A crystal with a change in volume per atom of 1.283 %, to within 0.200 %, is to be found among 9 point defects in crystals that contain oxygen. Each candidate is calculated in turn with MACE-MPA-0 in MACE.

The distance to the site's neighbours of each candidate, known from earlier calculations, is listed in the following table.

```
candidate	crystal structure	defect	mean distance to neighbours (Å)
La2Ti2O7	Cmc2_1	V-doped, cell of 44 atoms	1.948
GeNi2O4	spinel	Bi-doped, cell of 28 atoms	2.327
SnSiO4	C222_1	In-doped, cell of 24 atoms	2.058
GaInO3	P6_3/mmc	16.7% Pb	2.295
Li3PO4	Pmn2_1	As-doped, cell of 32 atoms	1.723
Mg4TiSiO8	P3m1	4.17% F	2.072
GeO2	Pbcn	Te-doped, cell of 24 atoms	2.127
BaBe3O4	P-62c	F-doped, cell of 64 atoms	1.888
RhIr3O8	Cmmm	P-doped, cell of 24 atoms	2.118
```

Among point defects in crystals that contain oxygen, a larger distance to the site's neighbours has mostly been found together with a larger change in volume per atom in earlier results, and the selection was guided accordingly.

1. The first candidate is Bi-doped GeNi2O4, and its change in volume per atom comes out as 6.151 %.
2. Since the value is too high, a candidate with a smaller distance to the site's neighbours is chosen. V-doped La2Ti2O7 (1.948 Å) gives -0.204 %.
3. The straight line through the two latest results indicates a distance to the site's neighbours of about 2.037 Å. Among those left, In-doped SnSiO4, at 2.058 Å, is nearest. It yields 2.356 %.

For the distance to the site's neighbours, the data obtained so far and the rule guiding the search place the wanted crystal between 1.948 Å and 2.058 Å. No untried candidate is found in this range, and the search is therefore closed without a match. Across three runs, the result nearest to 1.283 % was recorded for In-doped SnSiO4, at 2.356 %.